Target for TaC (rock salt): a lattice parameter a of 4.7833 Å, within 0.0300 Å. I vary the share of C replaced by Si and calculate each setting with MACE-MPA-0 in MACE 0.3.16. I can only run the calculations at 0, 25, 50, 75 and 100 %.

I start at 25 %, which gives 4.6262 Å.

This falls short of the target. I do not yet know the direction, so the second run is at 50 %. Result: 4.7817 Å. The result matches the target of 4.7833 Å closely enough, so I end the search.